**Finding the right strain along [110] under uniaxial stress for the mean nearest-neighbour distance of Hg2ICl (I4mm)**

For Hg2ICl (I4mm), we want a mean nearest-neighbour distance of 2.599 Å (within 0.001 Å) and ask which strain along [110] under uniaxial stress gives it. Calculations with rev-vdW-DF2 in VASP 6.6.1 were used to find out. Only the settings 0, +1, +2 and +3 % were possible for the runs.

The run at +3 % comes out at 2.589 Å. The value from the first run, at the extreme setting, was too low. With only one direction left to go, we moved on to +2 %. This run gave 2.592 Å. A linear estimate based on the last two runs gives about -0.3 %. We ran 0 %, as close to that as possible, and obtained 2.600 Å. This meets the target: at 0 %, the value is 2.600 Å, which is close enough to 2.599 Å. We needed three runs in total.